### LaYScAlO6 (R3): matching a target minimum direct gap by adjusting the biaxial strain in the (0001) plane

We want to find the biaxial strain in the (0001) plane that brings the minimum direct gap of LaYScAlO6 (R3) to 6.086 eV, give or take 0.030 eV, using HSE06 in Quantum ESPRESSO 7.5. Before these calculations, all structures had been relaxed with PBEsol. Runs can be done at -0.8, 0, +0.8 and +1.6 %, but not at any setting in between or beyond.

A first calculation at 0 % yields 6.270 eV. That is too high, and one run does not show which way to go, so a second run is made at +1.6 %. It gives 5.905 eV. A linear estimate from the last two runs points to about +0.81 %. We use +0.8 %, the nearest setting we can run, and obtain 6.084 eV. This lies within the tolerance, and we stop here after three runs.

The table below lists every run described above, in the order in which they were made.

| strain (%) | minimum direct gap (eV) |
|---|---|
| 0 | 6.270 |
| 1.6 | 5.905 |
| 0.8 | 6.084 |